Finding a crystal with a wanted density among crystals of space group P-43m

This search goes through 10 crystals of space group P-43m to find one with a density of 3.48 g/cm³, within 0.20 g/cm³. The density is calculated with PBE in VASP, one candidate at a time.

We already know the mean atomic mass of all candidates. It is listed below.

```
candidate  mean atomic mass (u)
Ca                        40.08
RuH4Cl                    23.43
AlO4                      18.20
Zr3SN4                    45.22
Sn4H                      95.17
HoS4                      58.63
Ga3N4                     37.89
Zr3AlN4                   44.59
Al4AsN3                   28.11
Hf3SnS4                   97.80
```

Among crystals of space group P-43m, those with a higher mean atomic mass have mostly shown a higher density in earlier results. That rule guides the choice here.

As a first try, HoS4 gives 4.28 g/cm³. That is too high, so next is a crystal with a lower mean atomic mass: Zr3SN4, at 45.22 u. It gives 4.63 g/cm³. The result for Zr3SN4 moved away from the target, against the rule of thumb. So mean atomic mass is not all that counts, and the search continues. Because the result is too high, we choose Al4AsN3, whose mean atomic mass of 28.11 u is lower. Its result is 3.51 g/cm³. This is the crystal we were looking for, so the search is finished.